# Band gap across sheets that contain barium: progress toward a match

We have been working through 8 sheets that contain barium to find one with a band gap of 1.3 eV, within 0.2 eV, by calculating the band gap of each candidate in turn with r2SCAN in the unnamed plane-wave code. The table below lists the mean nearest-neighbour distance of the candidates, taken from calculations carried out earlier.

| candidate | mean nearest-neighbour distance (Å) |
|---|---|
| Ba3SrI4F4 | 2.8897 |
| BaSrI2F2 | 2.8563 |
| BaCa3Bi4S8F4 | 2.5061 |
| BaCaBi2S4F2 | 2.5229 |
| BaBiS2F | 2.6184 |
| BaIF | 2.9744 |
| Ba3CaBi4S8F4 | 2.5410 |
| BaSr3I4F4 | 2.8281 |

Within sheets that contain barium, earlier results show the mean nearest-neighbour distance and the band gap rising together for the most part, with a larger mean nearest-neighbour distance mostly meaning a larger band gap, and this informed the order of the search.

1. Our starting point was BaIF, for which the calculation gave 4.9 eV.
2. The result was too high. We therefore chose a candidate with a smaller mean nearest-neighbour distance, BaBiS2F with 2.6184 Å, and obtained 1.3 eV.

With this result the sought crystal had been found, and no further candidates were examined.